**Adjusting shear strain between [11-20] and [1-100] to reach a given minimum direct gap in B2PN (P3m1)**

For B2PN (P3m1), the shear strain between [11-20] and [1-100] giving a minimum direct gap of 0.72 eV, within 0.05 eV, is located through GFN1-xTB calculations in tblite 0.8.0. Permitted settings for the runs are 0, +1.8, +3.6 and +5.4 %. Intermediate values are not available.

The first run, at +3.6 %, gives 0.83 eV.

Above target, direction unknown. Next run at 0 %: 1.18 eV.

A straight-line estimate gives about +4.7 %. The nearest setting, +5.4 %, yields 0.57 eV.

Look at +3.6 % and +5.4 %. No other setting lies between them. The target of 0.72 eV falls between their results. But both results miss the tolerance. So the search ends with +3.6 % as the closest, at 0.83 eV. Drawing a straight line between the two results gives about +4.4 %.